At which biaxial strain in the (0001) plane does the in-plane stress of RbPb2PBr2 (P-6m2) reach -0.98 GPa, within 0.09 GPa? This question is answered by calculations with RPBE in SIESTA. The setup permits calculations at -2, -1, +1 and +2 %, and no other values can be chosen.

We begin at +1 % and obtain 0.44 GPa.
The value obtained so far is too high. Since more stretching needs more tensile stress, the next run uses -1 %, which gives -0.49 GPa.
The last two runs suggest, by a linear estimate, a setting of about -2.1 %. The closest one available is -2 %, and it yields -0.98 GPa.
Since this is within the tolerance, the search is complete.

The table below lists all runs described above, in the order in which they were carried out.

```
strain (%)  in-plane stress (GPa)
1                            0.44
-1                          -0.49
-2                          -0.98
```